Setting the density of ZrHfCl8 (P2) by way of the share of Cl replaced by Br

The aim is to find the share of Cl replaced by Br at which ZrHfCl8 (P2) has a density of 4.7 g/cm³, to within 0.1 g/cm³. The runs use MACE-MPA-0+D3(BJ) in MACE. The available settings are 0, 25, 50, 75 and 100 %, and no others.

At 50 %, the result is 4.0 g/cm³. That falls short of the target. A second run at 100 % should show the direction, and it gives 4.7 g/cm³. That is within the tolerance, so the search stops here.